Among 11 crystals that contain arsenic, we look for a crystal whose minimum direct gap equals 1.95 eV within 0.07 eV. Each candidate is calculated in turn with r2SCAN+D3(BJ) in GPAW. Earlier calculations provide the mean nearest-neighbour distance for every candidate, as the following table shows.

```
candidate    structure  mean nearest-neighbour distance (Å)
Al3InAs2P2        P3m1                                 2.43
AlBAsN           P-6m2                                 1.87
Al4Sb3As          P3m1                                 2.58
AsS              P-3m1                                 2.51
As2O3             Fdd2                                 1.79
CaMg2AsN        P4/mmm                                 2.34
AlBAs2            Pmm2                                 2.06
Ga2AsP           P-4m2                                 2.39
AlGaInAs3         P3m1                                 2.49
Ga3AsP2           Imm2                                 2.37
Bi5AsTe5Se4       P3m1                                 2.96
```

The choice follows a trend from earlier results for crystals that contain arsenic: those with a larger mean nearest-neighbour distance mostly show a smaller minimum direct gap. For Al3InAs2P2, the first candidate, we obtain a minimum direct gap of 1.49 eV. This is too low, so we turn to a crystal with a smaller mean nearest-neighbour distance: Ga3AsP2, with 2.37 Å, gives 1.91 eV. This crystal is the one sought, and the search ends.